### Searching crystals of the CdI2 type for a target maximum zone-centre phonon frequency without LO shift

We searched 9 crystals of the CdI2 type for a maximum zone-centre phonon frequency without LO shift of 234 cm⁻¹ within 5 cm⁻¹, calculating one candidate at a time with optB88-vdW in CP2K 2026.2. The mean nearest-neighbour distance of each candidate is known from earlier calculations and listed below.

| candidate | mean nearest-neighbour distance (Å) |
|---|---|
| WMo2 | 2.75 |
| SiSe2 | 2.51 |
| ZrS2 | 2.58 |
| HfTe2 | 2.91 |
| TiSe2 | 2.57 |
| TaSe2 | 2.62 |
| HfS2 | 2.54 |
| PtSe2 | 2.56 |
| GeSe2 | 2.62 |

Among crystals of the CdI2 type, a larger mean nearest-neighbour distance has mostly gone with a lower maximum zone-centre phonon frequency without LO shift in earlier results. The choice follows this.

First up is TiSe2: 282 cm⁻¹. Since the value is too high, we pick TaSe2 with its larger mean nearest-neighbour distance (2.62 Å) and obtain 257 cm⁻¹. Above the target, hence WMo2 next, whose mean nearest-neighbour distance of 2.75 Å is larger. Result: 231 cm⁻¹. The result is within tolerance, so this is the crystal sought, and the search ends after three runs.